**Finding the pressure at which V2GeSn (Pmmm) reaches a target Fermi velocity**

Our aim is to find the pressure at which V2GeSn (Pmmm) has a Fermi velocity of 3.719 ×10⁵ m/s, within 0.010 ×10⁵ m/s. To this end we carry out a series of PBEsol calculations in CP2K. In answering this, we are restricted to the settings at which a run can be made, namely 0, 4, 8 and 12 GPa.

The search opens with a run at 0 GPa, which gives 3.531 ×10⁵ m/s.

A value that is too low at an end of the range tells us which way to go, since settings exist on one side only. The next step is 4 GPa, and this run gives 3.630 ×10⁵ m/s.

A straight line through the last two runs reaches the target at about 7.6 GPa. The nearest available setting is 8 GPa, which gives 3.714 ×10⁵ m/s.

This meets the target of 3.719 ×10⁵ m/s within the tolerance, which brings the search to an end.